Question: what thickness of a film with (100) faces gives LaZnNiSi (Cmmm) a work function of 3.758 eV, within 0.008 eV? The runs below use PBE as implemented in VASP. I can run calculations only at the following settings: 4.2, 6.2, 8.3 and 10.4 Å.

The first run, at 10.4 Å, gives 3.591 eV. My first run used the setting at one end of the range, and its result came out too low. That leaves only settings on one side, so I ran 8.3 Å next, which gives 3.642 eV. Since the last step helped but did not suffice, I go further, to 4.2 Å, and obtain 3.754 eV. This meets the target within the tolerance, which ends the search after three runs.